**Strain along [001] under uniaxial stress needed for the target minimum direct gap of KZnF3 (cubic perovskite)**

Goal: the strain along [001] under uniaxial stress at which the minimum direct gap of KZnF3 (cubic perovskite) reaches 5.152 eV, within 0.010 eV. Calculations with PBE+D3 in CP2K 2026.2 answer this. At present, runs can be done only at -2, -1, 0, +1 and +2 %.

We start at +2 % and obtain 5.128 eV. Result of the first run: too low, at the end of the range of settings. The search therefore continues on the one remaining side, with +1 %, which gives 5.178 eV. Outcome: no suitable setting. The results for the neighbours +1 % and +2 % enclose 5.152 eV, both outside the tolerance. +2 % is closest, giving 5.128 eV. The line through both results meets the target at roughly +1.5 %.